# Finding the biaxial strain in the (11-20) plane that gives AlB3N4 (P3m1) a wanted effective electron mass

Using r2SCAN+D4 in VASP 6.6.1, we calculate the effective electron mass of AlB3N4 (P3m1) at several values of the biaxial strain in the (11-20) plane until it reaches 0.79 mₑ, within 0.01 mₑ. The calculations use crystal structures that had already been relaxed with another method, PBE. Here the available settings are -2, -1, 0, +1 and +2 %, and results exist for no others.

We begin at 0 % and obtain 0.72 mₑ.
That lies below the target. To learn which way to move, we add a run at -2 %, which gives 0.67 mₑ.
A straight line through the last two runs reaches the target at about +2.8 %. The nearest available setting is +2 %, which gives 0.79 mₑ.
That is close enough to the target, and the search is complete after three runs.